The aim is to find the biaxial strain in the (001) plane at which the minimum direct gap of ZnCdP2S6 (C2) reaches 2.59 eV, to within 0.02 eV. Calculations with PBE+D3(BJ) in VASP 6.6.1 are used for this. The choice of setting is confined to -2, -1, 0, +1 and +2 %.

Starting at 0 % gives 2.44 eV.

The result falls short of the target. To find the direction, a second run is made at +2 %, which gives 2.24 eV.

Since the step went the wrong way, -2 % is tried next. It gives 2.59 eV.

That is close enough to 2.59 eV, and the search finishes here.